## Finding the biaxial strain in the (001) plane that gives SiGeSn2O8 (Pmmm) a target band gap

Using CP2K at the PBE+D3 level, we searched for the biaxial strain in the (001) plane giving SiGeSn2O8 (Pmmm) a band gap of 1.087 eV, within 0.020 eV. Relaxation of the structures had been done with PBEsol ahead of these runs. We can carry out calculations at -1, 0, +1 and +2 %, and at no other settings.

A first calculation at 0 % yields 0.943 eV.
The value lies below the target, so a second point at +2 % was calculated to fix the direction. It gives 0.625 eV.
A straight line through the last two runs reaches the target at about -0.9 %. The nearest available setting is -1 %, which gives 1.100 eV.
Close enough to 1.087 eV, so the search is complete.